The question for this part of the work was which of 8 crystals of space group Im-3m reaches a shear modulus of 30.65 GPa, within 2.00 GPa. We answered it with PET-OMat-S calculations in UPET, one candidate after another. Previous calculations provide the mean nearest-neighbour distance for all candidates, which are summarised in the table that follows.

```
candidate,mean nearest-neighbour distance (Å)
Al4NiRu3,2.578
Al7Pd3,2.572
Ti4Ni7Ge6,2.483
Hf4Ni7Ge6,2.537
TiAl3Co4,2.498
Ga4NiIr3,2.628
Na5Li3,3.409
Zr4Ni7Ge6,2.544
```

Since earlier work on crystals of space group Im-3m found that a larger mean nearest-neighbour distance usually accompanies a lower shear modulus, the candidates were chosen with this in mind.

1. A first calculation, for TiAl3Co4, yielded a shear modulus of 70.08 GPa.
2. That was higher than wanted, so the search continued with Ga4NiIr3, which has a larger mean nearest-neighbour distance at 2.628 Å. Its result was 30.74 GPa.

That matches the target of 30.65 GPa, and the search was complete.